At which pressure does the lattice parameter c of Ta3Cr3W2N4 (P4mm) come to 14.96 Å, within 0.01 Å? This is answered by PBE calculations carried out in GPAW. Only 0, 2, 4 and 6 GPa are supported as settings for new runs.

A first run is made at 0 GPa, giving 15.00 Å. It is known that pressure usually shortens the lattice parameters. With the current value too high, 4 GPa was therefore chosen next, and 14.92 Å was obtained. A straight line through the last two runs reaches the target at about 2.0 GPa. The nearest available setting is 2 GPa, which gives 14.96 Å. The target of 14.96 Å is thus met within the tolerance, and the search is concluded after three runs.